**ZnS (zinc blende): finding the biaxial strain in the (001) plane that gives a chosen minimum direct gap**

At what biaxial strain in the (001) plane does the minimum direct gap of ZnS (zinc blende) reach 2.016 eV, within 0.004 eV? Calculations with PBE in ABINIT answer this question. Only the settings -1, 0, +1 and +2 % can be computed.

We begin at 0 %. The result is 2.005 eV.
The first result is too low. A second run at -1 % is needed to see the trend, and it gives 2.015 eV.
This lies within the tolerance. The search ends here.